### Finding the thickness of a film with (10-10) faces that sets the density of states near the Fermi level of CoAg (R-3m)

Target: a density of states near the Fermi level of 1.31 states/eV per atom ± 0.02 states/eV per atom for CoAg (R-3m). Setting varied: thickness of a film with (10-10) faces. Method: LDA in SIESTA. Lattice parameters and atomic positions were fixed at the values from a PBE relaxation. Runs are available only at 3.9, 4.7, 5.5 and 6.3 Å.

The search starts at 4.7 Å, where the value is 1.54 states/eV per atom. Since the result lies above the target and the direction of change is not yet known, a second run follows at 5.5 Å: 1.34 states/eV per atom. Moving on in the same direction to 6.3 Å gives 1.30 states/eV per atom. This is within the tolerance, and the search ends.